For InNi2 (P6_3/mmc), the density depends on the pressure. The aim is to find the setting that gives 9.214 g/cm³ within a tolerance of 0.020 g/cm³, and PBE calculations in VASP 6.6.1 are used for this. The settings at which a calculation may be performed are restricted to 0, 2, 4 and 6 GPa.

A first run is made at 6 GPa, and a value of 9.454 g/cm³ is obtained. It is known that pressure raises the density. With the current value too high, the setting is therefore moved to 2 GPa, and 9.211 g/cm³ is obtained. The target of 9.214 g/cm³ is thus met within the tolerance, and the search is complete after two runs.